Search over thickness of a film with (10-10) faces for a target work function of PdBi (NiAs type)

The aim is a work function of 4.39 eV for PdBi (NiAs type), within 0.02 eV, and the thickness of a film with (10-10) faces needed for it is determined by calculation (PBEsol, GPAW). Runs are possible at 3.7, 7.4, 11.1 and 14.7 Å and at no other settings.

A first run was made at 14.7 Å, giving 4.23 eV.

Since the first run, at an extreme setting, gave a value that was too low, the settings on one side only are left. The next run is made with 11.1 Å, giving 4.29 eV.

The direction of the last step was correct, but it did not go far enough. At 3.7 Å, further on, 4.72 eV was obtained.

The target lies between the results at 3.7 Å and 11.1 Å, so 7.4 Å was tried next. It gave 4.38 eV.

The tolerance is met, so the search is ended here.